The search ran over 12 films that contain nitrogen, looking for an ionisation energy of 6.0 eV within 0.1 eV. Candidates were calculated one after another with r2SCAN+rVV10 in VASP. Before any of this, the crystal structures had been relaxed with PBE.

The table below gave the band gap for every candidate, taken from earlier calculations.

| candidate | crystal structure | film | band gap (eV) |
|---|---|---|---|
| Si15Sb2N18(0001) | – | 7 Å, Sb at the surface | 1.699 |
| InN(110) | zinc blende | 14.3 Å | 0.402 |
| Si3N4(0001) | P6_3/m | 7.3 Å | 2.268 |
| YScN2(110) | P4/mmm | 4.7 Å | 0.804 |
| Sc2AlN3(10-10) | – | 8 Å, Sc at the surface | 1.022 |
| LuN(110) | rock salt | 10.1 Å | 0.982 |
| GaN(10-10) | wurtzite | 8.4 Å | 1.775 |
| Lu2Sc4Al3N9(10-10) | – | 8 Å, Lu at the surface | 0.684 |
| AlGaAsN(11-20) | R3m | 5.4 Å | 0.514 |
| AlN(10-10) | P6_3/mmc | 14.3 Å | 2.138 |
| ScN(110) | rock salt | 16.0 Å | 0.408 |
| AlGa2N3(11-20) | P3m1 | 8.0 Å | 1.946 |

We relied on a trend from earlier results for films that contain nitrogen: a larger band gap mostly came with a higher ionisation energy. The search began with YScN2(110), at 3.0 eV. It was too low, so we went for a crystal with a larger band gap. That was Si3N4(0001), at 2.268 eV, and it came out at 6.0 eV. That matched the target of 6.0 eV, and the search ended after two runs.